The task is to find the biaxial strain in the (001) plane at which AuSn4 (Ccce) has a density of 8.789 g/cm³, within 0.007 g/cm³. The runs use r2SCAN in VASP. Runs can be made only at -0.5, 0, +0.5 and +1 %. Settings in between cannot be run.

A first calculation at +1 % yields 8.644 g/cm³. Because stretching a crystal usually lowers its density and the current value is too low, the next setting to try is +0.5 %. This yields 8.687 g/cm³. The last two runs define a straight line. It hits the target near -0.69 %. The run at -0.5 %, the nearest setting, gives 8.791 g/cm³. That meets the tolerance, and the search stops after three runs.